The runs below search 14 crystals of space group P4/mmm that contain nickel for one whose net spin moment per atom is 1.40 μB, allowing 0.08 μB either way. Each run covers one candidate and uses PBE in the unnamed code. Previous calculations provide the mean nearest-neighbour distance of each candidate. They are summarised in the table below.

```
candidate      mean nearest-neighbour distance (Å)
NiMo                                         2.554
MnAl2Ni                                      2.526
Al2CoNi                                      2.485
NiAg2Ru                                      2.711
Fe2NiRu                                      2.508
FeCo2Ni                                      2.497
MnFeCoNi5                                    2.494
MnFeCo2Ni2Pt2                                2.523
FeCoNi2                                      2.480
Fe3Co2Ni                                     2.461
MnNi6Pt                                      2.531
CoNi2Cu4Pt                                   2.546
Fe7Co4Ni3                                    2.470
Mn2NiPd                                      2.592
```

Among crystals of space group P4/mmm that contain nickel, earlier results suggest that the net spin moment per atom mostly falls as the mean nearest-neighbour distance rises. The search uses this to choose the next candidate. MnNi6Pt is calculated first, with a result of 0.89 μB. To bring the result up, the search picks a crystal with a smaller mean nearest-neighbour distance: Al2CoNi (2.485 Å). It gives 0.13 μB. Al2CoNi did not follow the rule of thumb: its result lies further from the target. The mean nearest-neighbour distance is therefore not all that matters. The search goes on. To bring the result up, the search picks a crystal with a smaller mean nearest-neighbour distance: Fe3Co2Ni (2.461 Å). It gives 2.10 μB. A linear estimate from the last two results places the target near a mean nearest-neighbour distance of 2.470 Å. The closest remaining candidate is Fe7Co4Ni3, at 2.470 Å. It gives 1.99 μB. The last result is too high, so a crystal with a larger mean nearest-neighbour distance is next: FeCoNi2, whose mean nearest-neighbour distance is 2.480 Å. It gives 1.41 μB. At 1.41 μB, the value for FeCoNi2 is close enough to 1.40 μB, and the search stops after five runs.